**Choosing among crystals of space group P6_3mc by effective electron mass**

Which of 12 crystals of space group P6_3mc has an effective electron mass of 0.397 mₑ, to within 0.008 mₑ? The effective electron mass is calculated for one candidate at a time, with mBJ in VASP 6.6.1. Each crystal structure was first relaxed with r2SCAN, and the calculations were then performed on the relaxed structures.

From previous calculations we already know the minimum direct gap of each candidate. These values are collected in the following table.

| candidate | minimum direct gap (eV) |
|---|---|
| MgS | 5.06 |
| MgZn4O5 | 2.90 |
| SrPbO3 | 2.96 |
| CaAlBiO | 1.92 |
| Al2BN3 | 5.59 |
| Mg3TeSe2 | 2.93 |
| ZnS | 3.80 |
| Zn3TeSe2 | 1.86 |
| CaHgSO | 2.06 |
| CaAlPO | 3.92 |
| CaAlAsO | 3.58 |
| HgS | 0.66 |

To guide the choice, we rely on earlier results for crystals of space group P6_3mc: where the minimum direct gap is larger, the effective electron mass is mostly larger as well.

The first candidate is CaAlAsO, whose effective electron mass comes out at 0.347 mₑ.

The value lies below the target, and the next choice is therefore CaAlPO, with a larger minimum direct gap of 3.92 eV. Its result is 0.395 mₑ.

This is the crystal we were looking for, so the search stops here.